Goal: among 11 films that contain lead, find one with an electron affinity of 3.96 eV within 0.07 eV. Each candidate is calculated in turn with PBEsol using Quantum ESPRESSO. Known values of the band gap, from earlier calculations, for each candidate:

```
candidate          crystal structure                     film  band gap (eV)
ZnPbPN(11-20)                   P3m1                    3.8 Å           0.52
ZrTiPb2O6(010)                  Amm2                   12.0 Å           2.38
Sn4PbSe5(100)                 I4/mmm                    8.5 Å           0.65
Ba3Pb2S5(110)                      –  11 Å, Pb at the surface           0.62
K2Ge2Pb2O7(10-10)                P-3                   10.0 Å           2.48
BaPbH6(11-20)                   R-3m                    7.2 Å           0.49
BaPbO3(100)                   I4/mcm                   12.0 Å           0.21
SnPbTe2(110)                  P4/mmm                   12.7 Å           0.53
SnPb4Te5(11-20)                 R-3m                    9.1 Å           0.69
Pb5SeS4(11-20)                  R-3m                    4.2 Å           1.70
Sn2Pb3Se4S(11-20)                R3m                    4.2 Å           1.28
```

The choice is guided by earlier results for films that contain lead: where the band gap is larger, the electron affinity is mostly smaller.

First up: BaPbO3(100), with an electron affinity of 5.81 eV.

Above target, so the search moves to a larger band gap: Pb5SeS4(11-20) at 1.70 eV gives 3.13 eV.

From the last two results, a straight line points to a band gap near 1.24 eV. Running Sn2Pb3Se4S(11-20), at 1.28 eV, gives 3.39 eV.

Drawing a straight line through the last two points suggests a band gap of roughly 0.36 eV, so BaPbH6(11-20) (0.49 eV) is next. It gives 4.23 eV.

Linear estimate: a band gap near 0.74 eV. The closest remaining candidate is SnPb4Te5(11-20) at 0.69 eV, which yields 3.97 eV.

This is the crystal that was looked for. It meets 3.96 eV, and the search needed five runs.